## What biaxial strain in the (0001) plane gives Ge2SiN4 (R3m) the wanted density

I want the biaxial strain in the (0001) plane at which Ge2SiN4 (R3m) has a density of 5.550 g/cm³, to within 0.010 g/cm³. The runs are PET-OMat-S calculations in UPET 0.3.1. My calculations are restricted to -1.5, -0.75, 0, +0.75 and +1.5 %, so the answer has to come from those runs.

Starting point: 0 %, giving 5.667 g/cm³. The value so far is too high. Since stretching a crystal usually lowers its density, I moved to +1.5 %, which gives 5.520 g/cm³. The results at 0 % and +1.5 % bracket the target. I try +0.75 %, in between, and get 5.591 g/cm³. Neither +0.75 % nor +1.5 % gets within the tolerance of the target, although 5.550 g/cm³ lies between their results and no setting lies between them. I record +1.5 % as closest, at 5.520 g/cm³. By linear interpolation, 5.550 g/cm³ would be reached at about +1.18 %.

I list the runs above again in the table, in the order in which they were made.

```
strain (%),density (g/cm³)
0,5.667
1.5,5.520
0.75,5.591
```